Searching crystals of space group P4/mmm for a given longitudinal speed of sound

Task: among 10 crystals of space group P4/mmm, identify one whose longitudinal speed of sound is 8.8 km/s to within 0.2 km/s. The longitudinal speed of sound is obtained with PBE calculations in VASP 6.6.1, one crystal at a time. For reference, earlier calculations provide the mean nearest-neighbour distance of every candidate:

| candidate | mean nearest-neighbour distance (Å) |
|---|---|
| Mg4SiGe | 2.7620 |
| Ba2ZnHgO4 | 2.1955 |
| Ba2SeS | 3.2731 |
| TiTaCN | 2.1863 |
| VMoC2 | 2.1334 |
| ScHfRu2 | 2.7851 |
| NaInSe | 2.8286 |
| TaCu | 2.7687 |
| ScAlN2 | 2.1656 |
| LaSn2Pb | 3.4436 |

For crystals of space group P4/mmm, earlier results show the longitudinal speed of sound is mostly lower where the mean nearest-neighbour distance is larger. That points the way.

First, Ba2ZnHgO4: 3.5 km/s. Since the value falls short of the target, we choose a smaller mean nearest-neighbour distance: VMoC2 (2.1334 Å), which gives 8.9 km/s. The result agrees with the target of 8.8 km/s within the tolerance, so this is the crystal sought.